Using SevenNet-0 in SevenNet 0.13.0, we calculate the formation energy of 10 crystals that contain tin one by one until a value of -2.22 eV/atom, within 0.10 eV/atom, turns up.

The candidates and their volume per atom, as found in earlier calculations, are these:

\begin{tabular}{lrr}
\hline
candidate & structure & volume per atom (Å³) \\
\hline
YSn2 & Cmce & 27.355 \\
ZrSiGeSnO8 & Pm & 10.847 \\
In2Ag3Au3Sn & P3m1 & 23.725 \\
SnSb & rock salt & 29.847 \\
Zr3Sn & Pm-3n & 22.551 \\
SnGeSiC & P3m1 & 18.767 \\
Ba3Ti2SnO9 & Cmmm & 13.643 \\
Mg6HgSn & P4/mmm & 22.079 \\
Ba3Ti2SnO9 & Pmm2 & 13.896 \\
IrSn & NiAs type & 20.070 \\
\hline
\end{tabular}

Among crystals that contain tin, a larger volume per atom has mostly gone with a higher formation energy in earlier results, and this guides which candidate we try.

1. Candidate one: SnGeSiC. Result: 0.41 eV/atom.
2. The value is above the target. A smaller volume per atom is therefore sought, and ZrSiGeSnO8 (10.847 Å³) is calculated next, giving -2.23 eV/atom.

This crystal meets the target, and the search ends after two runs.